Which of 11 films that contain sulfur has an electron affinity of 3.631 eV, within 0.080 eV? The electron affinity is calculated with r2SCAN in GPAW 26.7.0, one candidate at a time.

For each candidate the band gap is already known from earlier calculations:

```
candidate          crystal structure    film  band gap (eV)
Na4ZnCdS4(001)                  I222  21.8 Å           2.69
Mg3HgSe2S2(11-20)               P3m1   6.2 Å           2.51
SnS2(110)                      I-42d  11.7 Å           1.93
PbS(11-20)                    P6_3mc   6.2 Å           1.41
Zn4SeS3(11-20)                  P3m1   5.7 Å           3.15
Pb2SeS(100)                   P4/nmm   8.5 Å           1.41
CuAgS(010)                      Cmcm  10.1 Å           0.57
HgS(10-10)                  wurtzite   3.6 Å           1.20
MgPbSeS(11-20)                 P-6m2   9.9 Å           1.38
ZnGa2S4(101)                   I-42m   9.3 Å           2.47
BaSnS2(010)                   P2_1/c   6.2 Å           2.48
```

Earlier results for films that contain sulfur show that those with a larger band gap mostly have a smaller electron affinity. This guides the choice.

The first candidate is Zn4SeS3(11-20), with an electron affinity of 3.225 eV. Since the value is too low, we choose Na4ZnCdS4(001), whose band gap is smaller, at 2.69 eV. Its result is 2.359 eV. The rule of thumb fails for Na4ZnCdS4(001), whose result moved away from the target. So the band gap is not the whole story. We continue the search. Since the value is too low, we choose PbS(11-20), whose band gap is smaller, at 1.41 eV. Its result is 3.801 eV. Too high. A larger band gap should help, so the next candidate is SnS2(110), with a band gap of 1.93 eV. It gives 4.853 eV. With SnS2(110), the value moved away from the target instead of towards it. This shows that the band gap does not settle the matter alone, and the search continues. To bring the value down, we pick a crystal whose band gap is larger: Mg3HgSe2S2(11-20), at 2.51 eV. The result is 3.620 eV. Since this result lies within the tolerance, this crystal is the one sought.